There are 12 crystals that contain tellurium to choose from. We want one whose elastic constant C33 is 108.5 GPa, to within 3.0 GPa. The elastic constant C33 is calculated for each candidate in turn, with SevenNet at the SevenNet-l3i5 level. Earlier calculations cover the volume per atom of each candidate. The values are collected in this table.

| candidate | volume per atom (Å³) |
|---|---|
| CdPbTe2 (P3m1) | 42.0 |
| ThTeO (P4/nmm) | 22.0 |
| NbTeF2 (P4/mmm) | 23.3 |
| Mg5TeS4 (I4/m) | 19.5 |
| Mg5Te4S (R3m) | 32.0 |
| Mn2Cd2Te3Se (P3m1) | 25.4 |
| Sc2CdTe4 (I-4) | 37.7 |
| Zn2Hg2TeSe2S (R3m) | 27.6 |
| Mg6Te4SeS (P3) | 31.1 |
| Zn4Te2SeS (P4/mmm) | 21.4 |
| LuTeF (R-3m) | 23.5 |
| Zn3Te2S (I-4m2) | 26.3 |

The choice is guided by earlier results for crystals that contain tellurium. They show that a larger volume per atom mostly comes with a lower elastic constant C33.

The first candidate is Mg5Te4S. Its elastic constant C33 comes out as 54.2 GPa.

Below target. The next choice is Mn2Cd2Te3Se, with a smaller volume per atom of 25.4 Å³. Its result is 73.0 GPa.

The result is below the target. The next candidate should have a smaller volume per atom. We take Zn4Te2SeS, whose volume per atom is 21.4 Å³, and get 71.9 GPa.

Against expectation, Zn4Te2SeS lands further from the target. Other factors besides the volume per atom play a role. Since the value is too low, we look for a smaller volume per atom. Mg5TeS4 has 19.5 Å³. It gives 109.6 GPa.

This crystal matches the target within the tolerance. The search is done.